We determine the biaxial strain in the (001) plane at which the density of NbWMoSi6 (Fmm2) reaches 6.998 g/cm³ to within 0.030 g/cm³, using PBE calculations performed with Quantum ESPRESSO 7.5. The available runs are restricted to settings of -2.4, -1.2, 0, +1.2 and +2.4 %.

An initial calculation at 0 % yields 7.140 g/cm³. The current value is too high. As stretching a crystal usually lowers its density, the appropriate next setting is +2.4 %, for which the calculation returned 6.863 g/cm³. The straight line through the preceding two runs meets the target at roughly +1.2 %. At the nearest available setting, +1.2 %, the result is 6.999 g/cm³. This falls within the tolerance, and the search is accordingly concluded.